Search over biaxial strain in the (001) plane for Ta2Co11NiMo2 (Amm2). Target volume per atom: 11.12 Å³ within 0.02 Å³. Each run is a PBEsol calculation in VASP 6.6.1. The available settings are -2.25, -1.5, -0.75 and 0 %. No others can be run.

First setting 0 %. The value comes out as 11.32 Å³.

Stretching a crystal usually gives it more volume. The value so far is too high. So -0.75 % is tried next. It gives 11.21 Å³.

A straight line through the last two runs reaches the target at about -1.36 %. The nearest available setting is -1.5 %. It gives 11.11 Å³.

This is close enough. The search is complete after three runs.